For ScAlGa4In2Se12 (P1) we ask which biaxial strain in the (010) plane gives a band gap of 1.929 eV within 0.005 eV. The answer comes from a series of PBEsol0 calculations carried out in the unnamed code. The crystal structures were relaxed beforehand with a different method, PBEsol. Keep in mind that runs are possible only at -1.5, -0.75, 0, +0.75 and +1.5 %.

The first run, at 0 %, gives 1.907 eV.

That is too low, and from a single run we cannot tell which way to go. A second run at -1.5 % gives 1.969 eV.

A straight line through the last two runs reaches the target at about -0.53 %. The nearest setting available is -0.75 %, and it gives 1.930 eV.

With this, we are within the tolerance of the target, and no further runs are needed.